## Choice of biaxial strain in the (11-20) plane for a target density of ScAl2GaO6 (R3)

For ScAl2GaO6 (R3), the biaxial strain in the (11-20) plane giving a density of 4.52 g/cm³ (within 0.01 g/cm³) is determined by MACE-MPA-0 calculations in MACE 0.3.16. Calculations are available only at -1.6, -0.8, 0, +0.8 and +1.6 %.

At +1.6 %, the first run yields 4.39 g/cm³. The current value is too low, and stretching a crystal usually lowers its density. The search therefore moves to +0.8 %, which yields 4.43 g/cm³. By linear estimate from the last two runs, the target lies at about -1.00 %. The run at -0.8 %, the nearest setting available, gives 4.52 g/cm³. The result meets the target of 4.52 g/cm³ within tolerance, so the search stops here, after three runs.

The table lists every run above in the order carried out.

| strain (%) | density (g/cm³) |
|---|---|
| 1.6 | 4.39 |
| 0.8 | 4.43 |
| -0.8 | 4.52 |